**Adjustment of shear strain between [110] and [001] to obtain a prescribed mean nearest-neighbour distance for MnAlCoNi (P4mm)**

The shear strain between [110] and [001] at which the mean nearest-neighbour distance of MnAlCoNi (P4mm) equals 2.4371 Å within 0.0010 Å is sought. Calculations are carried out with SevenNet-l3i5 in SevenNet 0.13.0. Runs are restricted to the settings 0, +0.75, +1.5 and +2.25 %.

A first calculation at +0.75 % yields 2.4285 Å. This value is below the target. Since the direction of the required change cannot be inferred from a single run, a second run is made at +2.25 %, which gives 2.4119 Å. From a linear estimate based on the last two results, the target is expected near −0.03 %. The closest setting that can be used is 0 %, where 2.4368 Å is obtained. With this result inside the tolerance, the search is complete after three runs.

The runs described in this section are collected below in the sequence in which they were made.

| strain (%) | mean nearest-neighbour distance (Å) |
|---|---|
| 0.75 | 2.4285 |
| 2.25 | 2.4119 |
| 0 | 2.4368 |